The problem is to find which of 10 crystals of space group Immm has a Debye temperature of 680.51 K, within 9.00 K. The Debye temperature is calculated with SevenNet-l3i5 in SevenNet, for one candidate at a time. Each candidate's mean atomic mass is known already, and the table below lists it.

```
candidate	mean atomic mass (u)
SiGe2SnO8	35
Zr2MoN3	53
Ca2Hf4ZnSnO12	59
Ta2NbV2C5	62
Mg5Zn2O7	26
Mg3ZnF8	24
Ti2SiGeO8	27
Ni2Pd	75
Hf2TiC3	73
TiSiSn2O8	37
```

Earlier results for crystals of space group Immm show that those with a higher mean atomic mass mostly have a lower Debye temperature. This guides the choice of the next candidate.

The first candidate is Ca2Hf4ZnSnO12. Its Debye temperature comes out as 466.65 K. The value lies below the target, which points to a crystal with a lower mean atomic mass. For Mg5Zn2O7, with 26 u, the result is 686.51 K. This meets the requirement, and the search is complete after two runs.